This search looks for an ionisation energy of 6.53 eV, within 0.10 eV, among 12 films that contain germanium, calculating one candidate at a time with PBE in GPAW. The crystal structures were relaxed beforehand with PBEsol. Earlier calculations give the band gap of each candidate:

```
candidate          crystal structure                     film  band gap (eV)
Ge2SnTe2Se(11-20)               P3m1                    4.2 Å          0.773
SiGeSn2O8(100)                  Cmm2                    9.6 Å          0.964
Si3Ge2C(11-20)                  P3m1                    3.6 Å          0.517
Ge3TeSeS(11-20)                 P3m1                    9.9 Å          0.575
Mg2Si3GeN6(110)                    –  10 Å, Ge at the surface          2.205
Sc2Ge2Te3Se2(010)                 Cm                    8.5 Å          0.919
HfGeO4(001)                   I4_1/a                   10.4 Å          3.826
TiGeO4(100)                   Pmn2_1                    4.4 Å          0.962
In2Ge2O7(110)                   C2/m                   10.5 Å          1.649
SiGeN2O(010)                      Cc                    8.5 Å          2.409
BeGeAs2(11-20)                  P3m1                    7.6 Å          0.726
GeSe(11-20)                      R3m                   11.7 Å          0.679
```

Earlier results for films that contain germanium show that a larger band gap mostly goes with a higher ionisation energy. This guides the choice. The search starts with Sc2Ge2Te3Se2(010), which gives 4.67 eV. The value falls short of the target, which points to a larger band gap. SiGeN2O(010), with 2.409 eV, gives 6.56 eV. This crystal fits the target, and no further candidates are needed.